Objective: identify which of 14 crystals that contain tantalum has a shear modulus of 97 GPa, within 6 GPa. The shear modulus is calculated for one candidate at a time with PET-OMat-S in UPET 0.3.1.

The candidates and their mean nearest-neighbour distance, as obtained in earlier calculations:

| candidate | structure | mean nearest-neighbour distance (Å) |
|---|---|---|
| TaCoNiRu | Pmmm | 2.6404 |
| TiTaN2 | P-3m1 | 2.1834 |
| Ti3TaSi4Ge4 | C2 | 2.5680 |
| Ta3Ga | Pm-3n | 2.6759 |
| Ta2NbCN2 | Ima2 | 2.1191 |
| Ta3VB4 | Pm | 2.1115 |
| Ba2TaMnO6 | P4/mmm | 2.1678 |
| Ta2VCN2 | Amm2 | 2.0223 |
| Hf2TiTaN4 | Cmmm | 2.2124 |
| Ta3Ir4MoSi4 | Pm | 2.4769 |
| TiTaCoRu | Pmmm | 2.6650 |
| TaRuCN | P3m1 | 2.1217 |
| TaN | P6_3/mmc | 2.2251 |
| Ta2NbC3 | I4/mmm | 2.2287 |

In earlier results for crystals that contain tantalum, crystals with a larger mean nearest-neighbour distance mostly had a lower shear modulus, and this is used to direct the search.

The first candidate is TiTaN2. Its shear modulus is 148 GPa. Above target. Selecting a larger mean nearest-neighbour distance: Ta3Ir4MoSi4, mean nearest-neighbour distance 2.4769 Å, result 104 GPa. From a linear estimate, the target corresponds to a mean nearest-neighbour distance near 2.5236 Å. Ti3TaSi4Ge4, with 2.5680 Å, is the nearest remaining choice and gives 95 GPa. The value lies within the tolerance around the target of 97 GPa, so this crystal is the one sought.